**Picking from crystals of space group I4/mmm that contain germanium by mean nearest-neighbour distance**

Search among 8 crystals of space group I4/mmm that contain germanium for a mean nearest-neighbour distance of 2.6317 Å, tolerance 0.0300 Å. Each candidate run separately with PBEsol in VASP.

Known mean atomic mass for each candidate:

```
candidate	mean atomic mass (u)
CaNi2Ge2	60.54
LuNi2Ge2	87.52
Ba2CaGe4PbO12	50.22
Ge2SnO3	51.99
NdCo2Ge2	81.47
FeSiGe	52.19
Ge2SnSe3	83.48
Ge2SnTe3	107.80
```

We pick using a trend seen before in crystals of space group I4/mmm that contain germanium. Those with a higher mean atomic mass mostly have a larger mean nearest-neighbour distance. The trend is not assumed beyond crystals of space group I4/mmm that contain germanium.

1. First calculation, Ge2SnTe3: 2.9427 Å.
2. The value is too high. With a lower mean atomic mass of 83.48 u, Ge2SnSe3 is next and gives 2.7491 Å.
3. Too high. Next comes NdCo2Ge2, whose mean atomic mass is lower at 81.47 u. Its result is 2.4683 Å.

Search stopped. The results so far and the search rule say the wanted crystal should have a mean atomic mass between 81.47 u and 83.48 u. No untried candidate falls in that range. Closest result: Ge2SnSe3, with 2.7491 Å.